# How the biaxial strain in the (0001) plane changes the mean nearest-neighbour distance of Sc6AsN5 (P31m)

Our task concerns Sc6AsN5 (P31m). We look for the biaxial strain in the (0001) plane at which its mean nearest-neighbour distance is 2.1246 Å, within 0.0008 Å. The calculations use PBEsol and run in Quantum ESPRESSO. Keep in mind that only a few settings are available. They are -0.5, 0, +0.5 and +1 %.

First we try 0 %. We obtain 2.1198 Å.

The current value is too low. Here the physics helps, since stretching a crystal usually moves its atoms apart. The next setting is therefore +1 %. It gives 2.1271 Å.

The last two runs define a straight line. That line hits the target near +0.66 %. We run at +0.5 %, the nearest setting, and obtain 2.1232 Å.

We are left with two neighbouring settings, +0.5 % and +1 %. Their results enclose the target, 2.1246 Å. Still, neither is close enough. The best we have is +0.5 %, which gives 2.1232 Å. A linear estimate puts the target at about +0.68 %.